Using VASP with PBE, runs for Cd4Te3Se (P-43m) at different values of biaxial strain in the (111) plane are made until the density comes within 0.007 g/cm³ of 5.438 g/cm³. Available settings for the runs: -1, -0.5, 0, +0.5 and +1 %, and no others.

The search starts at -1 %, which gives 5.539 g/cm³.
Current result is too high, and stretching a crystal usually lowers its density. That points to 0 %, which comes out at 5.472 g/cm³.
A straight line through the last two runs reaches the target near +0.51 %. The nearest available setting is +0.5 %, which gives 5.439 g/cm³.
Close enough to 5.438 g/cm³. Done after three runs.